**Selecting from crystals of three elements by minimum direct gap**

The question is which of 12 crystals of three elements has a minimum direct gap of 2.217 eV, within 0.200 eV. The minimum direct gap is calculated for one candidate at a time with PBE in GPAW. The underlying structures are those obtained from an earlier relaxation with r2SCAN.

The following table lists the candidates with their previously known mean atomic mass.

| candidate | structure | mean atomic mass (u) |
|---|---|---|
| ZnCO3 | R-3c | 25 |
| Al2SiO5 | Cmcm | 20 |
| Ge2TeS | Cm | 76 |
| Cs2TiCl6 | Fm-3m | 58 |
| PbBrCl | P4/nmm | 108 |
| SnSiO4 | Pmma | 35 |
| Ba2SO | P4/mmm | 81 |
| LiAsSe2 | Cc | 60 |
| NaBrO3 | R3m | 30 |
| GaCuSe2 | I-42d | 73 |
| Ge2SnO6 | C222 | 40 |
| PbTiO3 | P4mm | 61 |

In earlier results for crystals of three elements, the mean atomic masses and minimum direct gaps mostly move in opposite directions: a higher mean atomic mass goes with a smaller minimum direct gap. The search draws on this.

1. The first crystal taken up is NaBrO3, and its minimum direct gap is found to be 3.522 eV.
2. To bring the result down, a candidate with a higher mean atomic mass is needed. The next calculation is for LiAsSe2, with a mean atomic mass of 60 u, and gives 0.846 eV.
3. Joining the last two results by a straight line places the target near a mean atomic mass of 45 u. Among the candidates left, Ge2SnO6 (40 u) is the closest, and its calculation yields 2.585 eV.
4. Because the result lies above the target, the choice falls on a crystal with a higher mean atomic mass, namely Cs2TiCl6 (58 u). The calculated value is 2.275 eV.

With this result inside the tolerance, the search identifies this crystal as the one sought.